### Which of the crystals that contain zinc meets a target band gap?

The aim is to identify, from 9 crystals that contain zinc, a crystal whose band gap equals 0.76 eV with a tolerance of 0.07 eV. Candidates are calculated one after another with PBE in FLEUR.

The table below lists the previously known mean atomic mass of each candidate.

```
candidate	structure	mean atomic mass (u)
ZnCdHgS3	P3m1	79
SrHfZn2	P4/mmm	99
ZnTl2SnS4	C2/m	90
La2ZnHg	Heusler	136
MgZn6O7	Imm2	38
Zn2FePd	P4/mmm	73
MgZnGa4O8	F-43m	35
MgZnSn2O6	R3	42
ZnCd2Se2S	I-4m2	80
```

Previous results for crystals that contain zinc reveal an inverse correlation: those with a higher mean atomic mass mostly exhibit a smaller band gap. This informs the order of evaluation. For the first candidate, MgZnGa4O8, the calculated band gap is 2.65 eV. With the value too high, a higher mean atomic mass is sought, and SrHfZn2 (99 u) is selected. It returns 0.00 eV. A straight line through the last two results places the target at a mean atomic mass of about 81 u. Of the remaining candidates, ZnCd2Se2S (80 u) comes closest and gives 0.77 eV. As this matches the target within the tolerance, the crystal sought has been found and the search terminates.